Among 8 crystals of space group Cm, one with a density of 3.6 g/cm³, within 0.1 g/cm³, was searched for by calculating candidates one by one with r2SCAN in the unnamed plane-wave code. Each candidate's mean atomic mass, known in advance, appears in the table below.

| candidate | mean atomic mass (u) |
|---|---|
| Ga4P3N | 48 |
| C | 12 |
| GaN | 42 |
| Ga3BAs4 | 65 |
| B4AsN3 | 20 |
| In3BAs4 | 82 |
| Ga2O3 | 37 |
| Al3BSb4 | 72 |

In earlier results for crystals of space group Cm, those with a higher mean atomic mass were mostly found to have a higher density, and the candidates were selected accordingly.

With Ga2O3 as the first candidate, the density is 5.9 g/cm³. With the value above the target, we turned to C, whose mean atomic mass is lower at 12 u, giving 2.1 g/cm³. Following the linear estimate of about 22 u for the mean atomic mass, the next candidate was B4AsN3 (20 u), which yields 4.3 g/cm³. With the results in hand and the search rule applied, the wanted crystal is expected to have a mean atomic mass between 12 u and 20 u. Among the candidates not yet tried, none lies in that range, and the search therefore ends here. The closest value was found for B4AsN3, namely 4.3 g/cm³.